Selecting among films that contain silicon by density of states near the Fermi level

Using PBEsol in the unnamed code, we calculate the density of states near the Fermi level of 10 films that contain silicon one by one until we find a value within 0.02 states/eV per atom of 0.41 states/eV per atom.

From earlier calculations, the mean nearest-neighbour distance of each candidate is already known:

```
candidate          crystal structure                     film  mean nearest-neighbour distance (Å)
HfTa2Si3C6(11-20)                  –  10 Å, Hf at the surface                                1.917
MoSiGe(110)                     I4mm                    9.2 Å                                2.552
Zr2Ta10Si3(101)                    –  10 Å, Zr at the surface                                2.591
Si5C3(11-20)                    P3m1                    6.3 Å                                1.823
HfNiSi2(100)                  Pmn2_1                    3.8 Å                                2.385
CoIrSiGe(100)                   P2_1                    4.6 Å                                2.391
PdSi(001)                       Pnma                   18.3 Å                                2.421
TiSiGe(010)                     Fdd2                   10.8 Å                                2.563
ZnSiSb2(11-20)                   R3m                   10.7 Å                                2.551
ZrTi2NbSi4(100)                    –  10 Å, Nb at the surface                                2.546
```

For films that contain silicon, previous results indicate that the density of states near the Fermi level mostly rises with the mean nearest-neighbour distance: a larger mean nearest-neighbour distance tends to mean a higher density of states near the Fermi level. The choice of candidate follows this trend.

We start with CoIrSiGe(100). It gives 0.63 states/eV per atom. Too high. We move to a crystal with a smaller mean nearest-neighbour distance, namely HfTa2Si3C6(11-20) (1.917 Å), which gives 0.31 states/eV per atom. To bring the value up toward the target, we try a larger mean nearest-neighbour distance. HfNiSi2(100), at 2.385 Å, gives 0.42 states/eV per atom. That meets the requirement, and this crystal is the one the search was after. The search took three runs.